At which biaxial strain in the (0001) plane does the density of La2O3 (P-3m1) reach 6.68 g/cm³, within 0.01 g/cm³? Calculations with PBEsol in VASP 6.6.1 are used to answer this question. Within this study, a crystal can be computed at -2.4, -1.2, 0, +1.2 and +2.4 % only.

The first run, at -2.4 %, gives 6.91 g/cm³. It is well established that stretching a crystal usually lowers its density. As the current result was too high, the setting -1.2 % was the sensible next choice, and it returned 6.85 g/cm³. The two latest results, joined by a straight line, suggest about +2.2 %. At +2.4 %, the closest available value, the calculation gives 6.68 g/cm³. That is close enough to the target of 6.68 g/cm³, so the search stops after three runs.

For reference, all of the runs discussed so far are collected in the following table, in the sequence in which they were made.

| strain (%) | density (g/cm³) |
|---|---|
| -2.4 | 6.91 |
| -1.2 | 6.85 |
| 2.4 | 6.68 |